Screening films with (0001) faces by surface energy

The question is which of 14 films with (0001) faces reaches a surface energy of 2.26 J/m², within 0.09 J/m². I compute the candidates one by one with EAM in LAMMPS 22 Jul 2025. The table gives the mean nearest-neighbour distance of each candidate, taken from earlier calculations.

```
candidate,crystal structure,film,mean nearest-neighbour distance (Å)
Ru(0001),hcp,8.5 Å,2.6597
CuAu2(0001),P-3m1,13.2 Å,2.6821
Fe3Co2(0001),R-3m,12.3 Å,2.4105
Pd2Pt7(0001),P-31m,6.8 Å,2.7050
W4Mo(0001),R-3m,18.2 Å,2.7035
Mg(0001),R-3m,13.1 Å,3.1484
Co3W(0001),P6_3/mmc,8.2 Å,2.4678
Co(0001),hcp,18.1 Å,2.4785
Fe3Ni2(0001),R-3m,12.3 Å,2.4300
Ag3Au2(0001),R-3m,11.8 Å,2.8508
Ag2Au7(0001),P-31m,14.2 Å,2.8183
Al(0001),P6_3/mmc,7.0 Å,2.8458
Au(0001),hcp,12.0 Å,2.7943
TaCo3(0001),R-3m,16.7 Å,2.5431
```

I chose candidates with this in mind: among films with (0001) faces, earlier results show that the surface energy is mostly lower where the mean nearest-neighbour distance is larger. Starting with Ag3Au2(0001), I obtain a surface energy of 0.78 J/m². Since the value is below the target, I choose Co(0001), whose mean nearest-neighbour distance is smaller at 2.4785 Å. Its result is 2.31 J/m². It matches the target of 2.26 J/m², so the search ends with this crystal.